**Selecting from films that contain magnesium by electron affinity**

The question is which of 14 films that contain magnesium comes within 0.10 eV of an electron affinity of 3.26 eV. Calculations with PBEsol in Quantum ESPRESSO 7.5 check one candidate at a time.

From earlier calculations, the candidates have the following band gaps:

```
candidate,crystal structure,film,band gap (eV)
MgSiO3(001),C2/m,11.0 Å,2.73
MgZnHg3Te5(100),Imm2,4.5 Å,1.50
MgZn2Te2Se(100),Imm2,6.4 Å,1.70
MgZn3CdSe5(11-20),R3m,8.2 Å,1.93
MgZn2CdTe4(010),Cm,8.8 Å,1.85
MgGeO3(0001),R-3,13.8 Å,3.82
MgZnSe2(11-20),R3m,10.2 Å,2.13
MgSnO3(11-20),R-3,5.3 Å,2.08
MgZn2CdO4(010),Cm,8.3 Å,1.33
MgZnCd2S4(11-20),P3m1,10.0 Å,2.06
Mg2TeS(11-20),–,"9 Å, S at the surface",2.69
Mg2Sn(111),antifluorite,3.9 Å,0.37
MgBeO2(11-20),P3m1,10.5 Å,3.52
Mg4TeSe3(010),Cm,4.3 Å,2.95
```

The choice follows a trend seen in earlier results for films that contain magnesium. Those with a larger band gap mostly have a smaller electron affinity.

The first calculation treats MgZn3CdSe5(11-20) and yields 3.92 eV. The value is too high. Next comes Mg2TeS(11-20), with a larger band gap of 2.69 eV, and it gives 3.38 eV. By a straight line through the last two results, the target lies near a band gap of 2.86 eV. Closest among those left is Mg4TeSe3(010) with 2.95 eV, and it gives 3.25 eV. This is the crystal sought. The search takes three runs in all.